The task is to identify which of 11 crystals that contain indium reaches a volume per atom of 20.15 Å³ within 0.60 Å³. Calculations with PBEsol in VASP 6.6.1 treat one candidate at a time. Each candidate's mean atomic mass is known in advance and appears in the following table.

| candidate | structure | mean atomic mass (u) |
|---|---|---|
| Sc3InBN5 | I4mm | 33.05 |
| Y3Mg2In | P-3m1 | 71.69 |
| Ti6InSn | Pm-3 | 65.09 |
| AlIn2AsN4 | I-4 | 48.45 |
| InCuH2O2 | C2 | 35.40 |
| Ta3In | P4/mmm | 164.42 |
| InSe | NiAs type | 96.90 |
| Sc2In2P3F3 | C2 | 46.95 |
| ZnIn2Se3S | Cm | 80.57 |
| GaIn6SbAs6 | R3m | 95.00 |
| Ga3InSbP3 | Cm | 67.33 |

Earlier results for crystals that contain indium show that those with a higher mean atomic mass mostly have a larger volume per atom. This guides the choice of candidates. For GaIn6SbAs6, the first candidate, the calculation gives 28.29 Å³. Because the result is too high, Sc2In2P3F3 is calculated next. Its mean atomic mass of 46.95 u is lower, and it yields 19.95 Å³. This crystal fulfils the condition, which concludes the search.